## Finding the strain along [010] under uniaxial stress that gives Ge3SnO8 (Cmmm) a desired effective hole mass

For Ge3SnO8 (Cmmm), the strain along [010] under uniaxial stress is sought at which its effective hole mass comes to 1.370 mₑ, within 0.008 mₑ, by means of PBEsol calculations performed with VASP. Calculations are available only at -2.4, -1.2, 0, +1.2 and +2.4 %, so the answer can be given only in terms of these settings.

The first setting tried is 0 %, which gives 1.336 mₑ. This value is below the target, and to find out which way to proceed a second run is made at +2.4 %, which gives 1.388 mₑ. Drawing a straight line through the two most recent runs places the target at roughly +1.6 %, so the next run is made at the nearest available setting, +1.2 %, and gives 1.348 mₑ. The search ends without a setting that meets the tolerance. The target of 1.370 mₑ lies between the results at the neighbouring settings +1.2 % and +2.4 %, yet neither comes close enough, the nearer being +2.4 % with 1.388 mₑ. A straight line between the two results would reach the target at about +1.9 %.